For BAs (wurtzite), the share of As replaced by P is to be found at which the density equals 2.957 g/cm³ within 0.100 g/cm³. To this end, a series of calculations is performed in UPET with PET-OMAD-S. Runs were possible at 0, 25, 50, 75 and 100 % only, and the discussion below is confined to these settings.

The first calculation, at 0 %, gives 5.213 g/cm³. With the initial run placed at the end of the range and its result lying above the target, every remaining candidate setting lies on a single side. Of these, 25 % is taken next, and it gives 4.734 g/cm³.

The last step moved the value in the right direction but not far enough. The next calculation is therefore made further on, at 75 %, and gives 3.631 g/cm³. Since the direction was correct but the step too small, the search proceeds further, to 100 %, where the value is 3.002 g/cm³. With this result, the target of 2.957 g/cm³ is met within the tolerance, and the search concludes after four runs.